Target: a lattice parameter c of 7.545 Å for SrZrTi2O6 (P4/mmm), within 0.008 Å. To get there, the pressure is changed and each run is calculated in VASP with r2SCAN. The available settings are 0, 4, 8, 12 and 16 GPa, and no others can be run.

Run 1, at 0 GPa, yields 7.666 Å. Current value too high. As pressure usually shortens the lattice parameters, 8 GPa is the setting to try now. It gives 7.581 Å.

On a linear estimate the target lies at about 11.4 GPa. The closest setting that can be run is 12 GPa: 7.544 Å. That is within the tolerance of the target, so the search stops here.